Among 14 crystals that contain cadmium, we look for a formation energy of -0.5085 eV/atom, within 0.0300 eV/atom, and run PET-MAD-S 1.6 in UPET on one candidate at a time.

We start from the mean atomic mass, which the table gives for each candidate.

| candidate | structure | mean atomic mass (u) |
|---|---|---|
| Mg3Zn4Cd2Se9 | Cm | 71 |
| ZnCd2HgTe2Se2 | Pm | 113 |
| ZnIn4CdSe8 | C2 | 91 |
| ZnCd4Te5 | Imm2 | 115 |
| SrLaCd4 | F-43m | 113 |
| CdPb5Te6 | C2/m | 160 |
| Zn3CdTe2S2 | P4/mmm | 78 |
| Zn4CdSe5 | I-4m2 | 77 |
| Li2CdSb | Heusler | 62 |
| CdPb4Se5 | I-4m2 | 134 |
| BeCdSeS | Pmm2 | 58 |
| CdAu4 | R-3m | 180 |
| Rb2CdI3Cl | Immm | 100 |
| ZrCdN2 | R-3m | 58 |

Earlier results for crystals that contain cadmium show that those with a higher mean atomic mass mostly have a higher formation energy. This guides the choice of candidates.

ZrCdN2 comes first and gives -0.9661 eV/atom.

The result falls short of the target. We therefore pick Rb2CdI3Cl, whose mean atomic mass is higher at 100 u, and obtain -1.5436 eV/atom.

Contrary to the rule of thumb, Rb2CdI3Cl takes the value further from the target. The mean atomic mass alone does not decide the outcome, and we continue. Since the value lies below the target, we choose a higher mean atomic mass and calculate CdPb5Te6 (160 u), which gives -0.5037 eV/atom.

This crystal is the one the search looks for, so it ends here.